Screening of crystals of space group R3 for a target band gap

Using Quantum ESPRESSO and PBE, the band gap of 10 crystals of space group R3 is calculated one candidate at a time until a value of 3.7 eV within 0.1 eV is found. Before these calculations, the structures were relaxed with PBEsol. The table below lists the known mean atomic mass of each candidate.

| candidate | mean atomic mass (u) |
|---|---|
| Ta3MoSe6 | 111.26 |
| YScIn2O6 | 45.95 |
| YScGa2O6 | 36.93 |
| Ta3MoS6 | 83.12 |
| AlIn3O6 | 46.74 |
| Ta3MoO6 | 73.48 |
| YScBi2O6 | 64.78 |
| Pd4Si3Ge | 72.82 |
| ScAlGa2O6 | 30.74 |
| ZrHf3Zn4O12 | 54.01 |

The choice is guided by earlier results for crystals of space group R3, in which a higher mean atomic mass mostly came with a smaller band gap.

The search starts with ScAlGa2O6, which gives 4.0 eV.

With the result too high, YScGa2O6 is calculated next, as its mean atomic mass of 36.93 u is higher. The value obtained is 3.6 eV.

The crystal sought is thereby found, and no further candidates are examined.